The task was to identify, among 9 crystals that contain silver, a crystal with a band gap of 3.3 eV ± 0.1 eV. I calculated candidates one by one using mTASK in VASP. Before these calculations, I relaxed all structures with PBEsol. I list the candidates with their mean atomic mass, which was available before the search.

```
candidate   structure  mean atomic mass (u)
AgGaS2          I-42d                 60.43
InAgSe2          R-3m                 95.16
Ga2AgAsS2       I-4m2                 64.39
Ga2AgAsSeS     C222_1                 72.21
Ga2AgAsSe2      I-4m2                 80.03
Ga2AgAuS4      P222_1                 71.57
InAgS2           R-3m                 71.70
Ga2AgAuS4         I-4                 71.57
ZnAg2SiS4         I-4                 54.68
```

To choose among the candidates, I rely on earlier results for crystals that contain silver, which show that those with a higher mean atomic mass mostly have a smaller band gap. Starting candidate: InAgS2, result 0.5 eV. To bring the value up, I picked ZnAg2SiS4, with a lower mean atomic mass (54.68 u), and got 3.3 eV. The calculation for ZnAg2SiS4 gave 3.3 eV, which meets the target of 3.3 eV. The search took two runs.